The question is which thickness of a film with (110) faces gives MgAu (CsCl type) a mean nearest-neighbour distance of 2.798 Å, within 0.001 Å. Runs at several settings with PBEsol in VASP answer it. For reference, the available settings are 4.6, 9.2, 13.8 and 18.4 Å, and no others.

We begin at 9.2 Å, which gives 2.790 Å.

This is too low. One run does not show which way to go, so a second run is made at 13.8 Å. It gives 2.794 Å.

That was a step in the right direction, though too short. At 18.4 Å, further along, the result is 2.799 Å.

This falls within the tolerance, so the search is complete.

All runs described so far appear in the following table, in the order they were carried out.

```
thickness (Å)	mean nearest-neighbour distance (Å)
9.2	2.790
13.8	2.794
18.4	2.799
```